Sought: a crystal among 9 crystals of space group Cmcm whose formation energy is -1.842 eV/atom, within 0.080 eV/atom. The formation energy is obtained with LDA in the unnamed code, for one candidate at a time. For each candidate, the volume per atom had already been calculated. These values are collected in the table below.

```
candidate  volume per atom (Å³)
Ge2Te                      26.3
CaGe                       23.0
BaGe                       30.4
Si2Te                      24.5
Sn2Te                      34.2
Nb2MoN3                    10.1
BaGe2Sn                    25.7
BaBiClO2                   20.4
Pb3TeS2                    27.6
```

The choice was guided by earlier results for crystals of space group Cmcm, in which the formation energy is mostly higher where the volume per atom is larger.

1. The search begins with BaBiClO2, which gives -2.286 eV/atom.
2. A crystal with a larger volume per atom is required, as the last value is too low. BaGe2Sn, whose volume per atom is 25.7 Å³, yields -0.460 eV/atom.
3. A straight line through the last two results puts the target at a volume per atom of about 21.7 Å³. Of the remaining candidates, CaGe comes closest with 23.0 Å³, and it gives -0.762 eV/atom.

The search is concluded without a match. From the results obtained and the rule used to guide the search, the wanted crystal is expected to have a volume per atom between 20.4 Å³ and 23.0 Å³, but none of the untried candidates falls within this interval. The closest value found was that of BaBiClO2, -2.286 eV/atom.